Which of 10 crystals of three elements has a longitudinal speed of sound of 9.23 km/s, within 0.30 km/s? We calculate the longitudinal speed of sound for one candidate at a time, with PBEsol in the unnamed plane-wave code. Each candidate comes with a known mean atomic mass, listed below.

| candidate | structure | mean atomic mass (u) |
|---|---|---|
| In2HgTe4 | I-42m | 134 |
| LiInTe2 | I-42d | 94 |
| TaCo2Mo | Cmmm | 99 |
| TiMoN2 | Pnnm | 43 |
| TiCo2Si2 | I4/mmm | 44 |
| Ta2CuW | P4/mmm | 152 |
| Mo2SiGe3 | Amm2 | 73 |
| Al4GaAs5 | R3m | 55 |
| Cd2TeSe | R-3m | 108 |
| VSiO4 | I4_1md | 24 |

We draw on earlier results for crystals of three elements. In these, a higher mean atomic mass mostly means a lower longitudinal speed of sound. That steers the choice. Ta2CuW goes first. It gives 4.45 km/s. Below the target. Next comes Mo2SiGe3, with a lower mean atomic mass of 73 u. It gives 6.89 km/s. We need a higher value, so we move to a lower mean atomic mass. TiMoN2 has 43 u and gives 9.15 km/s. This crystal meets the target. No further calculation is needed.